This search looked for the strain along [0001] under uniaxial stress that brought the volume per atom of AuSn (NiAs type) to 22.578 Å³, within 0.009 Å³, using PBEsol calculations in the unnamed code. The calculations could be set up only at the following settings: -1, -0.5, 0, +0.5 and +1 %.

The search began at 0 %, which gave 22.526 Å³. The last value was too low. The next setting, +1 %, was taken from the side indicated by the fact that stretching a crystal usually gives it more volume, and the run gave 22.618 Å³.

A linear estimate from the last two runs put the target at about +0.57 %, so the next run was at +0.5 %, the closest setting available. It gave 22.573 Å³. That value was close enough to 22.578 Å³, and the search stopped there, having taken three runs.